The question is which pressure gives CaLi2SiO4 (I-42m) an effective hole mass of 2.17 mₑ, allowing 0.02 mₑ. It is settled by PBE calculations in SIESTA. The geometries used here come from an earlier relaxation with PBEsol. Calculations are available only at the following settings: 0, 2.5, 5, 7.5 and 10 GPa.

Starting at 10 GPa yields 1.74 mₑ. Too low a value at the very first setting, which lies at one end of the range, leaves settings on one side only. Of these, 5 GPa is tried next and gives 1.84 mₑ. The direction was right but the step too small. At 0 GPa, further on, the result is 2.18 mₑ. That result meets the target of 2.17 mₑ within the tolerance, so no further runs are needed. By interpolation, the setting for exactly 2.17 mₑ is about 0.15 GPa.

The table below gives every run in the sequence in which it was performed.

| pressure (GPa) | hole mass (mₑ) |
|---|---|
| 10 | 1.74 |
| 5 | 1.84 |
| 0 | 2.18 |